**Finding the share of Ga replaced by In that gives GaAs (zinc blende) a chosen mean nearest-neighbour distance**

Calculations with PBE in GPAW 26.7.0 are used to find out at which share of Ga replaced by In the mean nearest-neighbour distance of GaAs (zinc blende) equals 2.59 Å, within 0.01 Å. Only the following settings are available for runs: 0, 25, 50, 75 and 100 %.

The first run, at 25 %, gives 2.53 Å. This is too low, and one run cannot tell us which way to go. A second run at 75 % gives 2.58 Å. This result is close enough to the target of 2.59 Å, and we stop here after two runs.